A value of the strain along [010] under uniaxial stress is sought for which LaInO3 (Pnma) has a band gap of 2.740 eV, within 0.004 eV. The band gap is calculated with PBE using VASP. The available settings are restricted to -1.5, -0.75, 0, +0.75 and +1.5 %.

At +0.75 %, a value of 2.697 eV is obtained. The value is below the target, and the direction of change is not yet known, so 0 % is tried next. It gives 2.719 eV. From a straight line through the two latest points, the target is expected at about −0.72 %. A run at −0.75 %, the nearest possible setting, gives 2.740 eV. The target of 2.740 eV is thus reached within the tolerance, and the search ends here.